Our target is a maximum gap near the Fermi level of 2.550 eV, with a tolerance of 0.100 eV, somewhere among 10 point defects in crystals that contain rubidium. We calculate the candidates one by one with PBE in the unnamed code. Earlier calculations have already provided the change in volume per atom of these candidates. They are listed here.

```json
[
  {"candidate": "Rb4Ni3Pd3S8", "crystal structure": "C2", "defect": "Cr-doped, cell of 36 atoms", "change in volume (%)": 0.94},
  {"candidate": "Cs2RbF3", "crystal structure": "Fmmm", "defect": "Se-doped, −1.2% biaxial strain in the (110) plane, cell of 30 atoms", "change in volume (%)": 3.39},
  {"candidate": "RbCa2AsSe", "crystal structure": "I-4m2", "defect": "P-doped, cell of 25 atoms", "change in volume (%)": 0.02},
  {"candidate": "Rb2NiTe2", "crystal structure": "Immm", "defect": "P-doped, cell of 35 atoms", "change in volume (%)": -1.04},
  {"candidate": "Cs2Rb2BrCl3", "crystal structure": "Pmm2", "defect": "16.7% Te, +0.8% biaxial strain in the (100) plane", "change in volume (%)": 2.52},
  {"candidate": "Rb2MnS2", "crystal structure": "Ibam", "defect": "Bi-doped, cell of 30 atoms", "change in volume (%)": 4.02},
  {"candidate": "Rb5CuSe3", "crystal structure": "P-62m", "defect": "Te-doped, cell of 27 atoms", "change in volume (%)": 1.96},
  {"candidate": "RbNaH2O2", "crystal structure": "Pm", "defect": "Cs-doped, cell of 36 atoms", "change in volume (%)": 2.48},
  {"candidate": "RbLuSO", "crystal structure": "R3m", "defect": "Cl-doped, cell of 28 atoms", "change in volume (%)": 1.26},
  {"candidate": "RbScO2", "crystal structure": "P6_3/mmc", "defect": "Pb-doped, −4.5% biaxial strain in the (0001) plane, cell of 32 atoms", "change in volume (%)": 1.00}
]
```

Among point defects in crystals that contain rubidium, a larger change in volume per atom has mostly gone with a larger maximum gap near the Fermi level in earlier results, and the search uses this to choose the next candidate.

We start with Pb-doped RbScO2, which gives 1.417 eV.

That is too low, so the next candidate has a larger change in volume per atom: Cs-doped RbNaH2O2, with 2.48 %. It gives 2.524 eV.

This is the crystal the search was looking for.